Searching among crystals of space group I4/mmm that contain oxygen for a target electronic permittivity

Which of these 14 crystals of space group I4/mmm that contain oxygen has an electronic permittivity of 3.35, give or take 0.10? We work through them one by one with r2SCAN runs in the unnamed plane-wave code.

The table below gives the band gap of each candidate, taken from earlier calculations.

| candidate | band gap (eV) |
|---|---|
| SrO2 | 3.483 |
| BaO2 | 2.693 |
| Ba2PbO4 | 1.754 |
| Ca2SiO4 | 4.915 |
| Ba2SiO4 | 3.412 |
| Sr2TiO4 | 2.426 |
| Ba2SnO4 | 3.451 |
| Ta2O5 | 2.150 |
| Zr2N2O | 2.041 |
| Ca4As2O | 1.584 |
| SiPb2O4 | 1.658 |
| Sr2SiO4 | 4.735 |
| Ba2HfO4 | 3.837 |
| Ba2ZrO4 | 3.618 |

Earlier results for crystals of space group I4/mmm that contain oxygen show that those with a larger band gap mostly have a lower electronic permittivity, which helps pick the next candidate. Run 1 is Ta2O5, and the electronic permittivity comes out as 3.78. The last result is above the target, so the search moves to a larger band gap. BaO2, with 2.693 eV, gives 3.36. That matches 3.35 within the tolerance, so this is our crystal.